**Screening crystals of four elements for a target minimum direct gap**

The aim is to find which of 14 crystals of four elements has a minimum direct gap of 0.57 eV, within 0.10 eV. The minimum direct gap is calculated with HSEsol in VASP, one candidate at a time. The crystal structures were relaxed beforehand with HSE06.

The table lists the known mean atomic mass of every candidate.

| candidate | structure | mean atomic mass (u) |
|---|---|---|
| CuCSN | R3m | 30 |
| InAgSeS | R3m | 83 |
| Sr2NbAlO6 | Fm-3m | 39 |
| SrSc2ZrO6 | P4/mmm | 36 |
| AgAsSeS | R3m | 73 |
| Mg2ZnCdO4 | P3m1 | 36 |
| SrSc2HfO6 | P4/mmm | 45 |
| Al4Sb2AsP | Cm | 57 |
| Al2CuAgTe4 | I-42m | 92 |
| Al4GaAsP4 | Cm | 38 |
| Al2CuAuSe4 | I-4 | 79 |
| Sr2VAlO6 | Fm-3m | 35 |
| Mg2Zn2HgSe5 | I-4m2 | 77 |
| MgSnPbSe3 | P3m1 | 98 |

Among crystals of four elements, a higher mean atomic mass has mostly gone with a smaller minimum direct gap in earlier results. The search uses this as a guide.

The minimum direct gap of Al4Sb2AsP, the first candidate, comes out as 1.60 eV.

Since the value exceeds the target, Al2CuAuSe4 follows, with a higher mean atomic mass (79 u) and a result of 1.67 eV.

The result for Al2CuAuSe4 runs against the rule of thumb and away from the target, showing that more than the mean atomic mass counts. The search goes on. To lower the result, MgSnPbSe3 is chosen for its higher mean atomic mass of 98 u. It gives 0.58 eV.

The result meets the target of 0.57 eV within tolerance, and the search ends with this crystal after three runs.